Which of 12 point defects in crystals that contain silicon has a maximum gap near the Fermi level of 1.762 eV, within 0.100 eV? The maximum gap near the Fermi level is calculated with PBE in GPAW 26.7.0, one candidate at a time. Each candidate's distance to the site's neighbours is available from earlier work, summarised here:

| candidate | crystal structure | defect | mean distance to neighbours (Å) |
|---|---|---|---|
| Si9Ge | R3m | P-doped, cell of 40 atoms | 2.37 |
| SiGe | Cm | B-doped, cell of 24 atoms | 2.14 |
| TiSi5C6 | P3m1 | Sb-doped, cell of 48 atoms | 2.09 |
| SiC | P6_3mc | 6.25% N, −1.5% biaxial strain in the (0001) plane | 1.92 |
| Si2GeN4 | Pm | O-doped, cell of 28 atoms | 1.85 |
| Si5GeN8 | Pm | S-doped, cell of 28 atoms | 2.32 |
| Si5Ge | P3m1 | Sb-doped, cell of 36 atoms | 2.59 |
| SiSnC2 | P3m1 | 8.33% Ga | 2.13 |
| Ti2Si3C5 | P3m1 | Zr-doped, cell of 30 atoms | 2.13 |
| ScTaSi2O8 | I-4m2 | 25% Al | 1.76 |
| BaSi6N8 | Imm2 | S-doped, cell of 30 atoms | 2.13 |
| SiGeO4 | C2 | 4.17% N | 1.71 |

Earlier results for point defects in crystals that contain silicon show that those with a larger distance to the site's neighbours mostly have a smaller maximum gap near the Fermi level, which helps guide the choice.

Candidate one is B-doped SiGe, and it gives 0.412 eV. Below target. Next is ScTaSi2O8 with 25% Al, chosen for its smaller distance to the site's neighbours (1.76 Å), and it gives 3.368 eV. A linear estimate from the last two results points to a distance to the site's neighbours of about 1.97 Å. The closest remaining candidate is SiC with 6.25% N (1.92 Å), which gives 1.700 eV. This is the crystal we were looking for, found after three runs.